**Matching a desired maximum zone-centre phonon frequency without LO shift within crystals that contain cobalt**

This study searches 12 crystals that contain cobalt for a maximum zone-centre phonon frequency without LO shift of 372.13 cm⁻¹ within 10.00 cm⁻¹. Each candidate is evaluated in turn with PET-OMat-S as implemented in UPET 0.3.1. The table below gives the mean nearest-neighbour distance of each candidate, taken from previous calculations.

| candidate | structure | mean nearest-neighbour distance (Å) |
|---|---|---|
| AlCoCu2 | P3m1 | 2.5022 |
| Co3Pt2Re3 | Amm2 | 2.5959 |
| Al3Co | P-6m2 | 2.5438 |
| Fe3CoPt4 | C2/m | 2.6762 |
| AlCoAgAs | Pm | 2.4370 |
| Al5Co3 | Pm | 2.4363 |
| Na2CoSiO4 | C2/m | 1.9840 |
| Mn4CoNi2Pt | P4mm | 2.5336 |
| MnAl5Co2CuPt | Pm | 2.5091 |
| Co2NiPtAs2 | P-62m | 2.3684 |
| CoCuSiGe | Pmc2_1 | 2.3301 |
| CoSnF6 | Fm-3m | 2.0033 |

Among crystals that contain cobalt, previous calculations show that a larger mean nearest-neighbour distance generally accompanies a lower maximum zone-centre phonon frequency without LO shift. The selection is informed by this correlation.

The initial calculation, for AlCoAgAs, returns a maximum zone-centre phonon frequency without LO shift of 323.29 cm⁻¹. As this falls short of the target, a crystal with a smaller mean nearest-neighbour distance is chosen next: CoCuSiGe, with 2.3301 Å, which gives 374.74 cm⁻¹. As this matches the target within the tolerance, the crystal sought has been found and the search terminates.